Searching among crystals that contain tin for a chosen mean nearest-neighbour distance

Among 12 crystals that contain tin, I looked for one with a mean nearest-neighbour distance of 2.541 Å within 0.040 Å, calculating the mean nearest-neighbour distance with PBE in CP2K 2026.2 for one candidate at a time.

The table below gives the known mean atomic mass of every candidate.

```
candidate	mean atomic mass (u)
GeSn2C2 (R3m)	67
Ni3Ag3Sn2 (Pm)	92
GeSnO4 (Cmmm)	43
Sn2Te6C (C222)	113
La2Sc2SiSn (I4mm)	86
Sn3TeSeS (C2)	99
WSnTe8 (P422)	132
TaSiSnC (Pmm2)	85
Si3GeSn (R3m)	55
Ge7Sn (P-43m)	78
SnSiO4 (Ima2)	35
Rb2SrSnBr6 (P2_1/c)	86
```

For crystals that contain tin, previous results indicate that the mean nearest-neighbour distance is mostly larger when the mean atomic mass is higher. This guided my selection.

I started the search with WSnTe8, whose mean nearest-neighbour distance came out as 2.910 Å. With the result too high, I selected Sn2Te6C, which has a lower mean atomic mass of 113 u. It yielded 2.518 Å. This agrees with 2.541 Å within the tolerance, so no further candidates needed to be examined.